# Biaxial strain in the (0001) plane needed for a given mean nearest-neighbour distance in Al4NiHg (R-3m)

At which biaxial strain in the (0001) plane does the mean nearest-neighbour distance of Al4NiHg (R-3m) reach 2.4238 Å, within 0.0007 Å? Calculations with PBEsol in VASP answer this. Runs are possible only at -3, -2, -1 and 0 %.

A run at −3 % comes first. It gives 2.4196 Å.

So far the result is too low. Since stretching a crystal usually moves its atoms apart, the next run uses −2 %. The result is 2.4236 Å.

The result lies within the tolerance. No further runs are needed.